# Determination of the biaxial strain in the (100) plane yielding a specified minimum direct gap for CuSbS2 (Pnma)

For CuSbS2 (Pnma), the biaxial strain in the (100) plane that brings the minimum direct gap to 1.520 eV within 0.020 eV was sought through calculations with N12-SX in VASP. The geometries were taken from an earlier relaxation with r2SCAN. The settings available for the runs are limited to -2.4, -1.2, 0, +1.2 and +2.4 %.

The calculation at 0 %, the first of the series, gave 1.647 eV. The result exceeds the target. Since one run cannot indicate the direction, a further run was made at +2.4 %, which yielded 1.383 eV.

A straight line through the last two runs reaches the target at about +1.2 %. The nearest available setting, +1.2 %, gave 1.522 eV. This lies within the tolerance, and the search was ended after three runs.